Out of 12 crystals that contain zinc, the goal is one with a density of 7.42 g/cm³, within 0.20 g/cm³. Candidates are calculated one after another with MACE-MPA-0 in MACE. For each candidate the mean atomic mass is already available:

| candidate | structure | mean atomic mass (u) |
|---|---|---|
| ZnCdTe2 | Cm | 108 |
| LiZnFe2As2 | P4mm | 56 |
| Mg5ZnAl3GaO12 | Cm | 24 |
| Zn4CdTe4Se | R-3m | 96 |
| HfZnO3 | R32 | 58 |
| ZnGaS2Cl | P2/m | 47 |
| MgZn2HgO4 | Cm | 52 |
| ZrTaZnPd | P4mm | 111 |
| MgZn2CdO4 | R3m | 41 |
| Zn3Cd | Pmm2 | 77 |
| ZnPb6Se7 | R-3m | 133 |
| MgZn2HgO4 | P3m1 | 52 |

What helps in picking candidates is that, for crystals that contain zinc, earlier results mostly pair a higher mean atomic mass with a higher density.

1. For MgZn2HgO4 (P3m1), the first one tried, the density is 6.38 g/cm³.
2. We are below the target, so I chose Zn3Cd, which has a higher mean atomic mass (77 u). The calculation gives 7.52 g/cm³.

So this crystal is the one, found after two runs.